The task was to find the thickness of a film with (001) faces that brought the minimum direct gap of BaSe (rock salt) to 1.831 eV, within 0.010 eV. Each run was an LDA (VWN) calculation done in FLEUR. Before these calculations, the crystal structures had been relaxed with PBEsol. We restricted ourselves to 6.6, 9.8, 13.1 and 16.4 Å, because no calculations could be carried out at any other setting.

We started at 16.4 Å and got 1.756 eV. We had started at one end of the range, and the result there was already too low. Because no setting lay further out on that side, the search could only continue in the other direction. The next run used 9.8 Å and returned 1.831 eV. The value lay within the tolerance, and the search was complete after two runs.